The question is which biaxial strain in the (001) plane brings the band gap of Al3Ga3In2N8 (Pm) to 1.98 eV, with a tolerance of 0.01 eV. It is answered with mBJ calculations in VASP. The calculations use geometries relaxed earlier with r2SCAN. No runs can be made at settings other than -3, -2, -1 and 0 %.

The first run, at 0 %, gives 2.04 eV. The first run used the setting at one end of the range. Its value was too high. Only settings on one side are left, so -2 % is next. It gives 1.90 eV. A linear estimate based on the last two runs gives roughly -0.9 %. The next run uses -1 %, nearest to that, and yields 1.98 eV. With this result the target of 1.98 eV is met within the tolerance, after three runs in total.